**The strain along [111] under uniaxial stress at which Si3N4 (I-43d) reaches the wanted mean nearest-neighbour distance**

To find the strain along [111] under uniaxial stress that gives Si3N4 (I-43d) a mean nearest-neighbour distance of 1.7405 Å (within 0.0008 Å), I ran MACE 0.3.16 with MACE-MPA-0 at several settings. Keep in mind that the settings are limited to -2.4, -1.2, 0, +1.2 and +2.4 %.

I started at 0 %. That gave 1.7550 Å. The value so far is too high. We know that stretching a crystal usually moves its atoms apart. So I tried -2.4 % next. It gives 1.7409 Å. This lies within the tolerance of the target. The search took two runs.